The question here is the share of O replaced by N at which YNbO4 (C2/c) attains a distance to the site's neighbours of 1.9726 Å, within 0.0020 Å, and it is answered by calculations with PBEsol in the unnamed code. Runs could be performed at 0, 3.12, 6.25 and 12.5 % and at no other settings.

At 3.12 %, the first run yields 1.9595 Å. Since the value is too low and a single run gives no direction, a second one follows at 0 %, yielding 1.9262 Å. The direction was wrong. On the other side, at 12.5 %, the value is 1.9718 Å. Since this is within the tolerance of the target value, the search was complete after three runs.